We search 13 crystals that contain gallium for one with a minimum optical phonon frequency of 122 cm⁻¹, within 4 cm⁻¹, and calculate the minimum optical phonon frequency with PET-OMAD-S in UPET 0.3.1 for one candidate at a time.

The candidates and their bulk moduli, known from earlier calculations, appear in the table.

```
candidate           bulk modulus (GPa)
ScGa3 (Cu3Au type)               77.81
AlGa2AsP2 (Imm2)                 73.99
Al3GaSb4 (I-42m)                 47.42
Ca2GaSb (Amm2)                   40.76
Ga2InBiAs2 (P3m1)                50.13
LiGaTe2 (R-3m)                   37.43
Sc5Ga2N7 (C2/m)                 204.14
Ga4SbAsP2 (I-42m)                66.12
Ga2In2AsN3 (Cm)                 102.13
GaCuO2 (R-3m)                   162.33
ScTaGa2Si2 (C2)                 121.31
Ga13Ge2 (R-3m)                   42.72
AlGa2Bi3 (P-3m1)                 46.51
```

The search relies on earlier results for crystals that contain gallium, in which a higher bulk modulus mostly comes with a higher minimum optical phonon frequency. We start with Al3GaSb4, which gives 63 cm⁻¹. The last value lies below the target, so the next candidate needs a higher bulk modulus. We choose ScTaGa2Si2 (121.31 GPa), which gives 98 cm⁻¹. By linear estimate from the last two results, the target lies near a bulk modulus of 171.98 GPa. The closest remaining candidate, GaCuO2 at 162.33 GPa, gives 121 cm⁻¹. This is the crystal in question, and the search ends after three runs.